**Searching films that contain silicon for a target work function**

The aim is to find which of 14 films that contain silicon has a work function of 4.220 eV to within 0.060 eV. Candidates are taken one at a time and calculated with PBE in Quantum ESPRESSO. From earlier calculations, the mean nearest-neighbour distance of each candidate is already known. The values are listed below.

| candidate | crystal structure | film | mean nearest-neighbour distance (Å) |
|---|---|---|---|
| SnGeSiC(11-20) | R3m | 5.7 Å | 2.06 |
| NbReSi4(100) | C2/m | 15.8 Å | 2.55 |
| Zr2SiPb(100) | Pmn2_1 | 6.0 Å | 2.79 |
| CdCo2Si(110) | P4/mmm | 3.9 Å | 2.46 |
| NiPdSi(110) | half-Heusler | 3.9 Å | 2.35 |
| La2AlPtSi2(100) | Imm2 | 8.5 Å | 2.67 |
| SrSi2(110) | I4_1/amd | 7.9 Å | 2.61 |
| Co3NiSi4(001) | P2_1 | 8.9 Å | 2.31 |
| MoSiGe(110) | I4mm | 11.6 Å | 2.58 |
| W2MoSi5Ge(010) | Cm | 6.9 Å | 2.55 |
| Ti2CoNiSi2(100) | Pmn2_1 | 7.3 Å | 2.35 |
| HfPtSi2(100) | Pmn2_1 | 8.2 Å | 2.55 |
| LaNiSi(110) | I4_1md | 7.4 Å | 2.51 |
| VW3Si8(010) | Immm | 11.8 Å | 2.55 |

In films that contain silicon, as earlier results show, the work function mostly decreases as the mean nearest-neighbour distance becomes larger. This served as our guide in the search. We start with CdCo2Si(110), which gives 4.529 eV. The result is above the target. We therefore pick W2MoSi5Ge(010), whose mean nearest-neighbour distance is larger at 2.55 Å, and obtain 4.306 eV. The next candidate is chosen with a straight line through the last two results, which meets the target at a mean nearest-neighbour distance of about 2.58 Å. This is closest to MoSiGe(110) (2.58 Å), which gives 4.186 eV. Since this crystal meets the target, we stop here.